The question is at which pressure the lattice parameter b of MgCdSn2S4 (Cmmm) reaches 10.78 Å, within 0.02 Å. This can be answered with calculations using r2SCAN in VASP 6.6.1. Runs can be set up at 0, 2, 4, 6 and 8 GPa, but not at any setting other than these.

The first run, at 0 GPa, gives 11.16 Å. So far the result is too high, and because pressure usually shortens the lattice parameters, the search moves to 4 GPa. That run gives 10.96 Å. The linear estimate from the last two runs is about 7.6 GPa. The nearest setting I can use is 8 GPa, and it gives 10.79 Å. That falls within the tolerance around the target, which ends the search.